### A target minimum direct gap among crystals of space group I-4m2

The aim is a minimum direct gap of 1.965 eV (within 0.100 eV) among 10 crystals of space group I-4m2. HSE06 calculations in VASP 6.6.1 treat one candidate at a time. Geometry relaxation had been carried out with PBEsol before these calculations. The table below lists the known mean atomic mass of every candidate.

| candidate | mean atomic mass (u) |
|---|---|
| Hg2PbSeS2 | 125.25 |
| Al5As2P3 | 37.77 |
| TiSiSn2O8 | 36.78 |
| SnSiO4 | 35.13 |
| VInSi2O8 | 29.16 |
| Mg5SeS4 | 32.87 |
| Hf2SiSnO8 | 52.65 |
| Cd7Se2S5 | 78.94 |
| Si4Ge5Sn | 59.42 |
| ScAl2N3 | 23.49 |

Guided by earlier results for crystals of space group I-4m2, in which a higher mean atomic mass mostly accompanies a smaller minimum direct gap, the search picks candidates accordingly. We begin with TiSiSn2O8, obtaining 3.973 eV. A higher mean atomic mass is needed, and Cd7Se2S5 (78.94 u) is calculated next, returning 1.926 eV. This identifies the crystal sought, which concludes the search.